Our task is to find the biaxial strain in the (001) plane at which CeCuAgGe2 (I-4m2) has a density of 7.83 g/cm³, within 0.01 g/cm³. We shall do this by running PBE calculations in GPAW 26.7.0. Each calculation has to use one of the settings listed here: -1, -0.5, 0, +0.5 and +1 %.

The first run, at −0.5 %, gives 7.91 g/cm³. At the moment the value is too high. It helps to recall that stretching a crystal usually lowers its density. Following this, we choose +0.5 %, and the result is 7.83 g/cm³. This is within the tolerance, so the search ends here.